Sought is the crystal among 12 tin-doped crystals with a substitution energy of 1.65 eV, within 0.09 eV. The substitution energy is calculated one candidate at a time with r2SCAN+rVV10 in the unnamed plane-wave code. Values of distance to the site's neighbours already calculated for the candidates are collected in the following table.

```
candidate,crystal structure,defect,mean distance to neighbours (Å)
AlInB2P4,Amm2,"Sn-doped, cell of 32 atoms",2.473
In2O3,R-3c,"Sn-doped, cell of 40 atoms",2.105
Al3CoNi2,P-3m1,"Sn-doped, cell of 36 atoms",2.549
YScInN3,Imm2,"Sn-doped, cell of 54 atoms",2.288
AlGa3P4,P-43m,"Sn-doped, cell of 32 atoms",2.517
GaCuHg2Se4,I-4,"Sn-doped, cell of 40 atoms",2.635
Al8SbAs7,C2,"Sn-doped, cell of 32 atoms",2.701
Ti2GaN,P6_3/mmc,"Sn-doped, cell of 32 atoms",2.908
SbTe,P-3m1,"Sn-doped, cell of 48 atoms",3.113
Y2O3,C2/m,"Sn-doped, cell of 30 atoms",2.439
GeSe2,I-42d,"Sn-doped, cell of 48 atoms",2.801
SiBi4Te7,P-3m1,"Sn-doped, cell of 48 atoms",3.130
```

In choosing among the candidates, use is made of the observation that, for tin-doped crystals, a larger distance to the site's neighbours mostly goes with a lower substitution energy.

For Sn-doped AlGa3P4, the first candidate, the substitution energy comes out as 2.08 eV. The result is too high. Sn-doped Al3CoNi2, whose distance to the site's neighbours is larger at 2.549 Å, follows and gives 1.70 eV. The crystal sought is thus identified after two runs.